The aim is to identify, among 10 films with (010) faces, one with an ionisation energy of 6.712 eV within 0.080 eV. The candidates are calculated one after the other with HSE06@PBE in GPAW. Relaxation of the crystal structures had been carried out with r2SCAN before the present calculations were made.

From earlier calculations, the band gap is known for each of the candidates. The table below gives these values.

| candidate | crystal structure | film | band gap (eV) |
|---|---|---|---|
| GaIn2AsP2(010) | Imm2 | 18.4 Å | 1.40 |
| AlGa3P2N2(010) | Cm | 3.5 Å | 3.42 |
| KSeCN(010) | Pbcm | 10.0 Å | 4.60 |
| ZrHfO4(010) | Pmmn | 7.1 Å | 5.46 |
| Mg2Zn4Te3S3(010) | Cm | 6.2 Å | 3.24 |
| Cd2HgTe2S(010) | Imm2 | 6.7 Å | 1.47 |
| Si5Sn(010) | Imm2 | 5.9 Å, H-capped | 1.75 |
| MgZn2O3(010) | Imm2 | 4.8 Å | 3.56 |
| AlGa2Sb2As(010) | Imm2 | 8.6 Å | 1.29 |
| AlGa2As2P(010) | Cm | 5.9 Å | 1.02 |

In earlier results for films with (010) faces, the ionisation energy mostly rises with the band gap, a larger band gap going with a higher ionisation energy. This trend guides the selection.

The first candidate is AlGa2Sb2As(010), for which an ionisation energy of 4.966 eV is obtained. This result is too low, so a crystal with a larger band gap is taken next: KSeCN(010), with a band gap of 4.60 eV. It gives 6.217 eV. A crystal with a larger band gap is needed because the last value is too low. The choice falls on ZrHfO4(010) (band gap 5.46 eV), which gives 7.065 eV. After three runs, the search was ended without a match. On the basis of the results obtained and the rule that guided the search, the wanted crystal would be expected to have a band gap between 4.60 eV and 5.46 eV, but none of the untried candidates falls in that interval. The closest result was obtained for ZrHfO4(010), with 7.065 eV.